## Volume per atom of MnCoNi6 (P4/mmm) as a function of share of Ni replaced by Fe

The question is at which share of Ni replaced by Fe the volume per atom of MnCoNi6 (P4/mmm) comes to 11.216 Å³ to within 0.020 Å³. It is answered by calculations with PBE in the unnamed code. No setting other than 0, 16.7, 50 and 83.3 % can be used in the runs.

The first run is made at 0 % and gives 11.175 Å³.

Since the result at the extreme setting was already too low, the search continues on the one remaining side with 50 %, which gives 11.470 Å³.

Between 0 % and 50 % the result passes the target. The intermediate setting 16.7 % gives 11.225 Å³.

This meets the target of 11.216 Å³ within the tolerance, and the search stops here.

Interpolation between runs: exactly 11.216 Å³ at about 13.7 %.